The task is to find the strain along [100] under uniaxial stress at which TiTaC2 (P4/mmm) has a volume per atom of 10.43 Å³, to within 0.01 Å³. The calculations use PBEsol in VASP 6.6.1. The available settings are -1, 0, +1 and +2 %, and no others can be used for a run.

Our first calculation is at 0 %. It gives 10.48 Å³. The value so far is too high. Since stretching a crystal usually gives it more volume, the next run uses -1 %, which gives 10.42 Å³. That is within the tolerance, and the search ends here.